The task is to find the biaxial strain in the (001) plane at which LaAl2Co (Cmmm) has a mean nearest-neighbour distance of 2.6662 Å, to within 0.0006 Å. Calculations with PBE, run in Quantum ESPRESSO, are used for this. The setting can take only the values 0, +1, +2 and +3 %, and each run uses one of these.

Starting at 0 %, the calculation gives 2.6533 Å. Result so far: too low. Physical basis for the next step: stretching a crystal usually moves its atoms apart. Next setting: +1 %, giving 2.6602 Å. The last two results, joined by a straight line, meet the target at about +1.9 %. At +2 %, the available setting closest to this, the result is 2.6648 Å. The change was in the right direction but too small. Going on to +3 % gives 2.6677 Å. Results for the neighbouring settings +2 % and +3 % enclose the target of 2.6662 Å, but no available setting lies within the tolerance. The best result is that of +2 %: 2.6648 Å. A linear estimate places the target at about +2.5 %.